Here is the question. At which biaxial strain in the (0001) plane does the volume per atom of Ti2MnSnO6 (R3) reach 12.141 Å³, within 0.020 Å³? We answer it with CHGNet 0.3.0 calculations in the chgnet package. The catch is that runs exist for -1, 0, +1 and +2 % and for nothing in between.

We start at 0 %. The result is 11.866 Å³.

The value came out too low. What we know is that stretching a crystal usually gives it more volume. So +2 % is the sensible next step. It gives 12.134 Å³. That is close enough to the target. The search took two runs.